This brief searches 13 crystals that contain yttrium for a band gap of 0.697 eV within 0.100 eV. Candidates are calculated one by one with PBE in FLEUR. Before the calculations, the structures were relaxed using PBEsol.

The table gives the known mean atomic mass for every candidate.

```
candidate         mean atomic mass (u)
YAl2InN4 (P-42m)                  39.2
YAlO3 (P3m1)                      32.8
Y3Sc2GaN6 (P3m1)                  42.5
YAl2GaN4 (Pmmm)                   33.6
LaYCo2Si2 (P4mm)                  67.0
YInN2 (P4/mmm)                    57.9
Y2Ge2Te5 (P-3m1)                 106.8
YScAs2 (P4/mmm)                   70.9
HoYN2 (P4/mmm)                    70.5
YFe2 (P6_3/mmc)                   66.9
YMnGa (P4/nmm)                    71.2
Y2Sc4GaInN8 (Pm)                  40.9
YF3 (P-3m1)                       36.5
```

Earlier results for crystals that contain yttrium show that those with a higher mean atomic mass mostly have a smaller band gap, which guides the choice. The search starts with LaYCo2Si2, which gives 0.000 eV. Below target. Next is YInN2, whose mean atomic mass is lower, at 57.9 u. It returns 0.000 eV. That is too low. The next candidate has a lower mean atomic mass: Y3Sc2GaN6 (42.5 u), which gives 0.321 eV. Too low, so the search moves to a lower mean atomic mass and takes Y2Sc4GaInN8, with 40.9 u. The result is 0.652 eV. Close enough to 0.697 eV, so this crystal is the one looked for.